Among 8 crystals of space group P-4m2, we look for one whose longitudinal speed of sound comes to 4.35 km/s within 0.07 km/s, calculating the longitudinal speed of sound with LDA in SIESTA for one candidate after another. Previous calculations have already established the volume per atom of the candidates, and these values are listed here.

\begin{tabular}{lr}
\hline
candidate & volume per atom (Å³) \\
\hline
ZnSnAs2 & 24.89 \\
LiAgGeN2 & 11.70 \\
In2SbAs & 30.82 \\
Ge3Pb & 26.78 \\
Al2BiAs & 26.82 \\
GePbC2 & 14.74 \\
InAlSb2 & 31.24 \\
Cu2BrCl & 19.63 \\
\hline
\end{tabular}

Earlier results for crystals of space group P-4m2 show that those with a larger volume per atom mostly have a lower longitudinal speed of sound. This guides the choice among the candidates.

The search starts with GePbC2, and the result is 5.48 km/s. This is too high, so a crystal with a larger volume per atom comes next: Ge3Pb, whose volume per atom is 26.78 Å³. It gives 3.77 km/s. A straight line through the last two results puts the target at a volume per atom of about 22.70 Å³. Of the candidates left, ZnSnAs2 comes nearest, with 24.89 Å³, and it gives 4.39 km/s. This meets the target 4.35 km/s within the tolerance, and the search among the crystals concludes after three runs.